We searched 12 crystals that contain tellurium for a maximum zone-centre phonon frequency without LO shift of 163 cm⁻¹ within 10 cm⁻¹, calculating one candidate at a time with MACE-MPA-0 in MACE.

Below are the mean nearest-neighbour distances of the candidates, as found in earlier calculations.

\begin{tabular}{lrr}
\hline
candidate & structure & mean nearest-neighbour distance (Å) \\
\hline
Hg4Te2SeS & Pmm2 & 2.713 \\
La8Te3SO8 & P4/mmm & 2.601 \\
CdHgTeS & P-4m2 & 2.685 \\
Sn2TeS & P4/mmm & 3.076 \\
In2Pt8Te & P4/mmm & 2.792 \\
Ba6GeTeN2 & P-6m2 & 2.911 \\
CuRh2Te4 & spinel & 2.602 \\
Zn4Te2SeS & Pmm2 & 2.494 \\
Na6Te5O & P31m & 2.691 \\
Ag2GePbTe4 & Ama2 & 2.738 \\
Cd6TeSe4S & P3m1 & 2.687 \\
Mn2ZnCdTe4 & Pm & 2.752 \\
\hline
\end{tabular}

Earlier results show that, for crystals that contain tellurium, the maximum zone-centre phonon frequency without LO shift is mostly lower when the mean nearest-neighbour distance is larger. This guides which candidate comes next. For Ag2GePbTe4, the first candidate, the result is 197 cm⁻¹. Too high. Next is In2Pt8Te, with the larger mean nearest-neighbour distance of 2.792 Å, giving 163 cm⁻¹. The target, 163 cm⁻¹, is met within tolerance, so the search ends with this crystal after two runs.